We now seek, among 12 films that contain germanium, a crystal with a work function of 4.571 eV, allowing 0.060 eV. The work function is obtained with PBEsol in the unnamed plane-wave code for one candidate after another.

For each candidate, the mean nearest-neighbour distance is already known from previous calculations, and the table below gathers them.

```
candidate            crystal structure                     film  mean nearest-neighbour distance (Å)
Th2SiGe(010)                         –  12 Å, Th at the surface                                2.831
HfTiSiGe(010)                       Pm                   12.9 Å                                2.537
WGe2(100)                       I4/mmm                    5.0 Å                                2.548
Y2Ni2Ge(100)                      Immm                    6.1 Å                                2.539
Pd2Ge(10-10)                     P-62m                   17.4 Å                                2.499
NiPdSiGe(001)                   P2_1/m                   18.0 Å                                2.344
TiMnRhGe(110)                    F-43m                    8.4 Å                                2.499
Sr5Zn2Al3Ge5(11-20)                  –  11 Å, Zn at the surface                                2.695
MgGeN2(10-10)                     R-3m                    3.4 Å                                1.976
Si3Ge6SnPb2(10-10)                P31m                   12.4 Å                                2.488
Ti2PdSi2Ge(001)                      –   9 Å, Pd at the surface                                2.541
PdPtSiGe(110)                   Pmc2_1                    9.3 Å                                2.440
```

Among films that contain germanium, a larger mean nearest-neighbour distance has mostly gone together with a smaller work function in earlier results, and the search makes use of this.

1. Starting with MgGeN2(10-10), we find a work function of 5.356 eV.
2. Since the value is too high, the next candidate is NiPdSiGe(001), with a larger mean nearest-neighbour distance of 2.344 Å. Its result is 4.575 eV.

With this, the crystal that matches the target of 4.571 eV has been found.